## Finding the pressure that gives Sc3AlInN5 (R3m) a wanted lattice parameter a

Our aim is to tune the pressure until the lattice parameter a of Sc3AlInN5 (R3m) equals 3.1269 Å within 0.0020 Å, with every step computed using PBEsol in VASP. The settings available for the runs are limited to 0, 2, 4 and 6 GPa.

At 0 GPa, the initial run gives a value of 3.1486 Å. The result up to this point is too high. It is known that pressure usually shortens the lattice parameters, so the setting has to be shifted accordingly, and with 4 GPa the calculation gives 3.1300 Å.

The last step went the right way but not far enough, so the next run is at 6 GPa, further on. It gives 3.1212 Å. In the end, no setting qualifies. The target of 3.1269 Å falls between the results for the adjacent settings 4 GPa and 6 GPa, and both lie outside the tolerance. The closest result belongs to 4 GPa, namely 3.1300 Å, and linear interpolation between the two indicates that the target would be met at about 4.7 GPa.